We want to know at which biaxial strain in the (001) plane the band gap of TiCoSb (half-Heusler) comes to 1.36 eV, allowing a deviation of 0.01 eV. Calculations with G0W0@PBE in VASP 6.6.1 give the answer. Before these calculations, the structures had been relaxed with another method, PBEsol. Calculations are available at 0, +0.8, +1.6 and +2.4 % and at no other settings.

As a starting point, we take 0 %. The result is 1.44 eV. The first run was made at an extreme setting, and the result was above the target. This leaves settings on one side only. We therefore try +1.6 % next and obtain 1.36 eV. With this result close enough to 1.36 eV, the search ends after two runs.